**Looking through crystals that contain cobalt for a crystal of the right Debye temperature**

The question is which of 9 crystals that contain cobalt has a Debye temperature of 303.17 K, within 6.00 K. The Debye temperature is calculated for one candidate at a time with SevenNet-0 in SevenNet.

The table below lists the volume per atom of each candidate, as known from earlier calculations.

```
candidate	volume per atom (Å³)
LiCoIrSi (R-3m)	11.585
AlCoNi (P3m1)	11.784
In2Co3 (P-3m1)	15.963
LiCo2Si (Heusler)	10.278
Fe2Co2Ni3Pt (Pmm2)	11.667
AlCoRh (Pmmm)	16.129
Al2CoPtRu2 (P4mm)	13.479
Co3Ni4Ag (P2/m)	11.740
MnZnCo2F8 (Pm)	12.603
```

Among crystals that contain cobalt, the earlier results show a trend: a larger volume per atom mostly comes with a lower Debye temperature. This tells us where to look.

1. The first candidate, AlCoNi, gives 428.18 K.
2. That is too high, so the next candidate should have a larger volume per atom: AlCoRh, with 16.129 Å³. It gives 306.96 K.

That is within tolerance, so this crystal is the answer to the search.